Searching crystals of space group C2/c for a given band gap

Among 9 crystals of space group C2/c I want to find one with a band gap of 1.0 eV, within 0.2 eV. The band gap is computed with PBEsol in GPAW for one candidate after another. For the structures I relied on a prior relaxation with PBE, a separate method from the one behind these numbers.

What I have to start with is the mean atomic mass of each candidate, listed below.

| candidate | mean atomic mass (u) |
|---|---|
| LiAuO2 | 59 |
| Li5HfP3 | 34 |
| LiAuS2 | 67 |
| Li2CO3 | 12 |
| LiAuSe2 | 90 |
| Li6Hf2O7 | 34 |
| ZrTaNbN3 | 68 |
| Co4B3 | 38 |
| Nb2O5 | 38 |

Within crystals of space group C2/c, earlier results point to a trend: the mean atomic mass and the band gap mostly move in opposite directions. I choose the next candidate with this in mind.

1. For Nb2O5, the first candidate, I find 2.5 eV.
2. Too high, then. I move to LiAuO2, whose mean atomic mass is higher at 59 u, and get 1.1 eV.

That is within the tolerance, so this is the crystal I was looking for.